For Mg3ZnO4 (Pmmm), the biaxial strain in the (100) plane is sought at which the volume per atom equals 9.60 Å³ within 0.02 Å³. All runs use rSCAN in VASP. Runs exist for -1, 0, +1 and +2 % only.

A first calculation at +1 % returns 9.46 Å³.

It is known that stretching a crystal usually gives it more volume. With the current value too low, the next run uses +2 % and yields 9.61 Å³.

With that, the result lies within the tolerance, and the search stops after two runs.

By interpolation, the setting for exactly 9.60 Å³ is about +1.93 %.